In this example, runs with PET-OMat-S in UPET are made at different settings of biaxial strain in the (010) plane until the volume per atom of LiGaO2 (Pna2_1) lies within 0.010 Å³ of 11.226 Å³. Calculations are available only at the following settings: -1, -0.5, 0, +0.5 and +1 %.

The first run, at 0 %, gives 11.163 Å³. The value so far is too low. Since stretching a crystal usually gives it more volume, the next setting is +0.5 %, which gives 11.232 Å³. Since this value is within the tolerance, no further run is needed. In total, the search took two runs. Linear interpolation between the runs places the exact value 11.226 Å³ at roughly +0.457 %.